Using VASP 6.6.1 with LAK, the band gap was computed candidate by candidate to find which of 13 crystals that contain gallium comes to 4.1 eV within 0.2 eV. All crystal structures were relaxed beforehand with r2SCAN.

The mean atomic mass is already known for every candidate and is listed below.

\begin{tabular}{lr}
\hline
candidate & mean atomic mass (u) \\
\hline
Nb3Ga2W3 (R32) & 121.2 \\
GaInSiO4 (C2/m) & 39.5 \\
ScAlGaInAs4 (Pm) & 69.5 \\
Al4GaP5 (Imm2) & 33.3 \\
AlGaIn3P5 (R3m) & 59.6 \\
Al3Ga5C6 (Pm) & 35.8 \\
GaIn3Se4 (I-42m) & 91.3 \\
AlGaIn2P4 (R3m) & 56.3 \\
GaIn4As5 (R3m) & 90.4 \\
Nb5Ga2W (P-4m2) & 98.5 \\
ZnAlGaO4 (Imma) & 32.3 \\
Al4GaN5 (I-4) & 24.8 \\
Ga5As4P (Imm2) & 67.9 \\
\hline
\end{tabular}

Since, for crystals that contain gallium, a higher mean atomic mass has mostly been found together with a smaller band gap, this trend served as a guide for the choice.

1. To begin, AlGaIn2P4 is taken, giving a band gap of 1.7 eV.
2. Below target. Next is Al4GaN5, chosen for its lower mean atomic mass (24.8 u), with the result 4.4 eV.
3. A straight line through the last two results puts the target at a mean atomic mass of about 28.3 u. Of the remaining candidates, ZnAlGaO4 comes nearest (32.3 u) and gives 4.2 eV.

Hence this crystal is the one being looked for, and no further candidates need to be examined.